# Finding the biaxial strain in the (0001) plane that gives SiSn (P-6m2) a desired density

At which biaxial strain in the (0001) plane does the density of SiSn (P-6m2) come to 4.373 g/cm³, within a tolerance of 0.005 g/cm³? To answer this, a series of GFN1-xTB calculations was run in tblite 0.8.0. Calculations are available only at 0, +0.75, +1.5 and +2.25 %, so the answer can be given only in terms of these settings.

Starting at 0 %, the first run returns 4.471 g/cm³. The present value is too high. Given that stretching a crystal usually lowers its density, the appropriate step is towards +1.5 %, and the run at that setting returned 4.398 g/cm³.

A straight line through the last two runs reaches the target at about +2.01 %. The nearest available setting is +2.25 %, which gives 4.372 g/cm³. This falls within the tolerance around the target of 4.373 g/cm³, so the search closes after three runs.